**Finding the pressure that gives SiPbC2 (Pmm2) its wanted volume per atom**

For SiPbC2 (Pmm2), we search for the pressure that yields a volume per atom of 15.641 Å³ within 0.030 Å³, running rev-vdW-DF2 calculations in VASP 6.6.1. Only the settings 0, 0.5, 1, 1.5 and 2 GPa enter the calculations, so the answer must come from among them.

The first run, at 0 GPa, gives 15.783 Å³. The current result is too high, and pressure lowers the volume per atom. The next run therefore uses 1 GPa and yields 15.479 Å³. From the last two runs, a linear estimate gives about 0.47 GPa. The nearest setting we can use is 0.5 GPa, which yields 15.624 Å³. The search ends at 0.5 GPa, where 15.624 Å³ meets the target after three runs.